The effective hole mass of Mo4Te2Se5S (Pm) and the strain along [010] under uniaxial stress needed to reach a given value

The question for Mo4Te2Se5S (Pm) is this: at which strain along [010] under uniaxial stress does its effective hole mass come to 1.11 mₑ, within 0.01 mₑ? Calculations with LDA in CP2K will tell us. Before these calculations were made, the crystal structures had been relaxed with a different method, PBE+D3(BJ). The only settings at which we can run the calculation are -2.25, -1.5, -0.75 and 0 %.

Our first run is made at 0 % and returns 1.02 mₑ.

The first run was made at one end of the range of settings, and its value came out too low. Only settings on one side of it are left to try, so we turn next to -0.75 %, which gives 1.06 mₑ.

A linear estimate from the last two runs places the target near -1.69 %. The nearest setting we can use is -1.5 %, and there the calculation gives 1.11 mₑ.

That falls within the tolerance, so no further runs are needed, and the search is complete after three runs.